Worked example: choosing among films with (10-10) faces by ionisation energy

We want to find, among 9 films with (10-10) faces, a crystal with an ionisation energy of 5.044 eV, allowing 0.080 eV either way. The ionisation energy is calculated one candidate after another with HSE06 in VASP 6.6.1. The crystal structures used here had been relaxed beforehand with another method, PBE.

The table below lists, for each candidate, the band gap obtained in earlier calculations.

| candidate | crystal structure | film | band gap (eV) |
|---|---|---|---|
| Al6As5P(10-10) | P31m | 18.1 Å | 2.200 |
| SiC(10-10) | P6_3mc | 8.0 Å, H-capped | 3.767 |
| CdTe(10-10) | wurtzite | 16.2 Å | 1.829 |
| MgO(10-10) | P6_3/mmc | 9.1 Å | 4.453 |
| ScAlN2(10-10) | R-3m | 5.3 Å | 1.663 |
| AlN(10-10) | wurtzite | 5.4 Å | 3.703 |
| Pb4SeS3(10-10) | R-3m | 6.2 Å | 0.821 |
| ZnO(10-10) | wurtzite | 11.4 Å | 2.445 |
| AgHF2(10-10) | R-3m | 8.9 Å | 2.725 |

For films with (10-10) faces, earlier results indicate that band gap and ionisation energy mostly rise together: those with a larger band gap tend to have a higher ionisation energy. We let this steer the search. We start with SiC(10-10), for which the calculation gives 5.653 eV. We are above the target and therefore move to a smaller band gap. For AgHF2(10-10), at 2.725 eV, we find 7.662 eV. The result for AgHF2(10-10) moved away from the target, against the rule of thumb, so the band gap is not all that counts. We continue the search. Since the result is too high, we choose Pb4SeS3(10-10), whose band gap of 0.821 eV is smaller. The calculation gives 4.997 eV. The result meets the condition, so this is the crystal sought, found after three runs.